Finding the isotropic strain at which FeNi3 (Cu3Au type) reaches a target volume per atom

We look for the isotropic strain at which FeNi3 (Cu3Au type) has a volume per atom of 10.08 Å³. A difference of 0.10 Å³ is allowed. The runs use PBE in the unnamed code. Only a fixed set of settings can be used. These are -3.48, -2.15, 0, +0.24 and +2.27 %.

We begin with +2.27 % and obtain 11.91 Å³. From physics we know that a stretched lattice has more volume per atom. The current value is too high, so we move to +0.24 %. The result is 11.22 Å³. A linear estimate puts the target at about -3.11 %. We choose the nearest setting, -3.48 %. The run gives 10.01 Å³. We have reached the target. The setting is -3.48 %, and the value is 10.01 Å³.